Using PET-OMAD-S in UPET 0.3.1, we search 11 crystals of space group Pm-3m for one with a transverse speed of sound of 5.13 km/s, allowing a deviation of 0.08 km/s. Candidates are calculated one at a time. The table below collects the volume per atom of the candidates, taken from earlier calculations.

```
candidate	volume per atom (Å³)
K8SeS3	33.81
NbV3C4	9.40
MgNi3C	10.73
Hf3TiC4	11.74
Na4Br3F	23.62
La4PSe3	27.20
La4SeS3	25.15
ZrTa3C4	11.29
Na3AgBr4	24.90
Cs3RbF4	25.38
GaIn3N4	11.94
```

We can narrow the search with a trend seen in earlier results for crystals of space group Pm-3m: those with a larger volume per atom mostly have a lower transverse speed of sound.

A first calculation for La4PSe3 gives 1.85 km/s.

Since the result is below the target, we look for a smaller volume per atom. NbV3C4, at 9.40 Å³, gives 5.15 km/s.

This crystal is the one we were looking for, so the search ends after two runs.